### Selecting from crystals of space group P-3m1 by density

This example searches 15 crystals of space group P-3m1 for a density of 8.5 g/cm³, within 0.2 g/cm³. Using CP2K 2026.2 with LDA, we calculate the candidates one by one.

For each candidate we already know the mean atomic mass, as the following table shows.

| candidate | mean atomic mass (u) |
|---|---|
| MoTeS | 85.2 |
| BSbP2 | 48.6 |
| Ge2Sn | 88.0 |
| BSbN2 | 40.1 |
| Ga3InCu4O8 | 44.1 |
| In2GeBi2Te7 | 134.5 |
| VMoN2 | 43.7 |
| MgAl2H8 | 7.8 |
| CaZn2P2 | 46.6 |
| GaAg3 | 98.3 |
| CaMg2S3 | 30.8 |
| Al2PN | 24.7 |
| BiSe | 144.0 |
| Ga2S3 | 47.1 |
| CrTe2 | 102.4 |

Since earlier results for crystals of space group P-3m1 show that a higher mean atomic mass mostly goes with a higher density, we can use the mean atomic mass to guide the choice. We begin with MoTeS. Its density comes out as 6.9 g/cm³. Below the target: a higher mean atomic mass is needed, and CrTe2, at 102.4 u, gives 7.0 g/cm³. As the value falls short of the target, a crystal with a higher mean atomic mass is chosen next. This is In2GeBi2Te7, at 134.5 u, and the result is 7.4 g/cm³. That is too low, so the next candidate should have a higher mean atomic mass: BiSe, at 144.0 u. It gives 8.5 g/cm³. With this result the search ends: this crystal is the one that was looked for.